Our question: at what pressure does the volume per atom of Au (fcc) reach 16.31 Å³, within 0.04 Å³? We answer it with LDA calculations in ABINIT 10.8.3. We can only run the calculation at a fixed set of settings. These are 0, 3, 6 and 12 GPa.

First try: 0 GPa. This gives 16.55 Å³. Physics tells us that pressure lowers the volume per atom. The value is too high, so we step to 6 GPa. The result is 16.09 Å³. From a straight line through the last two results, we expect the target near 3.1 GPa. The nearest setting on offer is 3 GPa. There we get 16.30 Å³. That meets the tolerance. No further runs are needed.